### Screening crystals of three elements for a target maximum zone-centre phonon frequency without LO shift

Among 12 crystals of three elements, we look for one with a maximum zone-centre phonon frequency without LO shift within 20.0 cm⁻¹ of 648.1 cm⁻¹. Calculations with MACE-MPA-0 in MACE 0.3.16 are run for one candidate at a time. The volume per atom of the candidates, from earlier calculations, is as follows.

| candidate | structure | volume per atom (Å³) |
|---|---|---|
| GeBi2Te4 | I-4m2 | 33.89 |
| TaNbC2 | Pmm2 | 11.73 |
| Ti3Si3N8 | P-6 | 12.10 |
| Ti4AlN5 | C2/m | 9.41 |
| Gd2YO2 | I4/mmm | 25.67 |
| Ni4PtSi3 | R3 | 12.10 |
| AuPd5C2 | C2 | 13.84 |
| TaVC | P-3m1 | 12.50 |
| Na2TeO4 | Cmcm | 16.16 |
| TaNbN2 | I4_1/amd | 11.06 |
| Sn3Pb4Te7 | C2/m | 34.29 |
| MgSnP | P4/nmm | 22.85 |

Among crystals of three elements, a larger volume per atom mostly goes with a lower maximum zone-centre phonon frequency without LO shift, according to earlier results. We use this to choose the next candidate.

1. For the first candidate, Ni4PtSi3, the calculation gives 370.4 cm⁻¹.
2. The result is below the target. We therefore turn to a crystal with a smaller volume per atom, namely Ti4AlN5 (9.41 Å³), and obtain 645.6 cm⁻¹.

No further crystals need to be checked, since this one is within the tolerance of the target.